Which pressure yields a volume per atom of 10.710 Å³ (within 0.020 Å³) for TaNb4CN4 (Amm2)? We answer with r2SCAN calculations in VASP 6.6.1. Runs are possible at 0, 4, 8 and 12 GPa, and at no other setting.

At 0 GPa, the first calculation yields 10.969 Å³. We know that pressure lowers the volume per atom. With the current value too high, this points to 4 GPa, which yields 10.838 Å³. The linear estimate from the last two runs points to about 7.9 GPa. We run at 8 GPa, the closest available setting, and obtain 10.713 Å³. This matches the target 10.710 Å³ within the tolerance, so no further run is needed. The search uses three runs.